At what biaxial strain in the (0001) plane does the strain normal to the plane of AlIn2Sb2As (P3m1) come to 0.947 % (within 0.090 %)? To find out, we ran PBE calculations in the unnamed code. Runs can only be done at the following settings: -1.6, -0.8, +0.8 and +1.6 %.

Starting at +0.8 %, we get -0.443 %.

So far the result is too low. The physics helps here: a crystal that is stretched in a plane usually gets thinner across it. Following that, we go to -1.6 %, which gives 0.902 %. That lands within the tolerance, so we are done after two runs.